A crystal with the wanted formation energy among crystals of space group Imm2 that contain silicon

I looked for a formation energy of −0.3695 eV/atom, within 0.0300 eV/atom, among 11 crystals of space group Imm2 that contain silicon. Each candidate was calculated in turn, using PBEsol in GPAW 26.7.0.

Below is what earlier calculations give for the volume per atom of each candidate.

```
candidate,volume per atom (Å³)
Si3Ge7,22.028
W3MoSi7Ge,13.581
Si2Sn,24.374
TiCrSi2,13.173
HfTiNb2Si8,14.847
Co3PtRuSi10,13.674
Si2Ge2SnC,19.123
W4Si7Ge,13.605
Si3Sn2C,20.394
SiGe,21.443
Si3GeSn2,24.909
```

I chose by volume per atom. In earlier results for crystals of space group Imm2 that contain silicon, crystals with a larger volume per atom mostly have a higher formation energy.

Si2Sn came first, with a result of 0.1114 eV/atom. That is too high, so I picked a crystal with a smaller volume per atom: Si3Sn2C, at 20.394 Å³. It gave 0.4338 eV/atom. Si3Sn2C went the wrong way, despite the rule of thumb. Volume per atom clearly isn't the whole story. The search continued. As the value exceeded the target, TiCrSi2, whose volume per atom is smaller at 13.173 Å³, was calculated next and gave −0.3767 eV/atom. That matches −0.3695 eV/atom within the tolerance. This is the one. It took three runs.